Screening point defects in crystals that contain gallium for a chosen change in volume per atom

We are looking for a change in volume per atom of −2.5 %, within 0.2 %, among 11 point defects in crystals that contain gallium. The change in volume per atom is calculated for one crystal at a time, with rev-vdW-DF2 in VASP. For each candidate, the distance to the site's neighbours is known from earlier calculations and is shown in the table.

| candidate | crystal structure | defect | mean distance to neighbours (Å) |
|---|---|---|---|
| GaGe2BiTe5 | P3m1 | 20% Br | 3.261 |
| Ga4TeSe2S | P3m1 | As-doped, cell of 32 atoms | 2.455 |
| Ga3InSe3S | P3m1 | Al-doped, cell of 32 atoms | 2.435 |
| CrGaS2Br2 | Pmm2 | 25% Hg | 2.738 |
| GaSe | P6_3mc | 4.17% Si | 2.397 |
| GaGe2SbTe5 | P3m1 | 5% P | 2.814 |
| GaInSeS | R3m | Cl-doped, cell of 32 atoms | 2.723 |
| GaS | R-3m | 7.14% C | 2.008 |
| GaIn2SeS3 | P3m1 | Sb-doped, cell of 28 atoms | 2.777 |
| Ga8Te3Se5 | P3m1 | 20% Sb | 2.726 |
| GaIn3Se4 | P3m1 | Pb-doped, cell of 32 atoms | 2.876 |

This trend holds for point defects in crystals that contain gallium in earlier results: a larger distance to the site's neighbours mostly comes with a larger change in volume per atom. It helps us decide which candidate to try.

1. First up is Al-doped Ga3InSe3S, with a result of 0.0 %.
2. Too high a result points to a smaller distance to the site's neighbours, and GaS with 7.14% C, at 2.008 Å, is calculated next, yielding −2.4 %.

The result is close enough, so the search can stop here with this crystal.